Target: a volume per atom of 14.624 Å³ for Al2Cu (I4/mcm), within 0.007 Å³. The strain along [100] under uniaxial stress is varied in HSE06 runs with the unnamed plane-wave code. We can run at -2.25, -1.5, -0.75 and 0 % only.

A first run at 0 % yields 14.761 Å³. Because stretching a crystal usually gives it more volume, a value that is too high points to −0.75 % as the next setting. It gives 14.705 Å³. From the last two runs, a straight line points to about −1.83 %. Running at the nearest setting, −1.5 %, gives 14.650 Å³. Still short of the target, the search goes further to −2.25 %: 14.626 Å³. This is within tolerance of the target, so the search ends.